This search looks for the biaxial strain in the (001) plane that gives Si3Sn (P-4m2) a mean nearest-neighbour distance of 2.439 Å. The tolerance is 0.001 Å. Each run uses PBEsol in Quantum ESPRESSO. Only -0.75, 0, +0.75 and +1.5 % can be used. Other settings are not available for runs.

At 0 %, the first calculation gives 2.431 Å. So far the result is too low. Since stretching a crystal usually moves its atoms apart, the search moves to +1.5 %. That run gives 2.447 Å.

A straight line through the last two runs reaches the target at about +0.75 %. The nearest available setting is +0.75 %. It gives 2.439 Å. The target is met. The search ends here, after three runs.